We searched for the share of Sn replaced by C that brought the lattice parameter c of Si3Sn (P3m1) to 6.402 Å, within 0.040 Å, using GFN1-xTB calculations performed with tblite 0.8.0. The grid of settings comprised 0, 25, 50 and 75 % only.

The first run, at 0 %, gave 6.792 Å. Since the result from the extreme setting used first was too high, all remaining candidates lay on one side of it. The run with 25 % followed and yielded 6.423 Å. The value was within the tolerance, and the search was complete after two runs.